# Crystals that contain germanium screened by effective electron mass

The question was which of 10 crystals that contain germanium had an effective electron mass of 0.15 mₑ, within 0.02 mₑ. It was answered by rSCAN calculations in GPAW, one candidate after another. The crystal structures had been relaxed with r2SCAN before these calculations.

Earlier calculations had already given the minimum direct gap for every candidate, as shown in the following table.

| candidate | minimum direct gap (eV) |
|---|---|
| HfSiGeO6 (P2) | 5.2 |
| ZrSiGeO6 (P2) | 5.3 |
| Ge3Sn3N8 (P-6) | 1.2 |
| Hf3Ge3N8 (P-6) | 2.0 |
| Si3Ge3N8 (P-6) | 3.8 |
| ZnCuAgGeS4 (I-4) | 0.7 |
| GeSnSeS (R3m) | 0.4 |
| Y2SiGeO7 (Cm) | 5.1 |
| Si2GeSnO8 (Imm2) | 3.4 |
| Al2GeSe (I-42d) | 1.7 |

Candidates were chosen using a trend seen in earlier results for crystals that contain germanium, where a larger minimum direct gap mostly came with a larger effective electron mass.

Ge3Sn3N8 was taken as the first candidate. Its effective electron mass was 0.18 mₑ.

This was too high, so a crystal with a smaller minimum direct gap came next: ZnCuAgGeS4, with a minimum direct gap of 0.7 eV. It gave 0.16 mₑ.

With this, the crystal matching 0.15 mₑ had been found, after two runs.